Problem: find the biaxial strain in the (001) plane for which the density of SiGe8Sn (Cm) equals 4.817 g/cm³ within a tolerance of 0.010 g/cm³. Calculations use SevenNet-0 in SevenNet 0.13.0. Consider only -1.5, 0, +1.5 and +3 %, since runs at any other setting are not possible here.

At 0 %, the calculation yields 4.941 g/cm³. The value so far is too high. Since stretching a crystal usually lowers its density, the next setting is +1.5 %. It gives 4.877 g/cm³. Drawing a straight line through the last two results puts the target near +2.9 %. The closest setting available is +3 %. It gives 4.818 g/cm³. Since this agrees with the target 4.817 g/cm³ within the tolerance, the search stops here.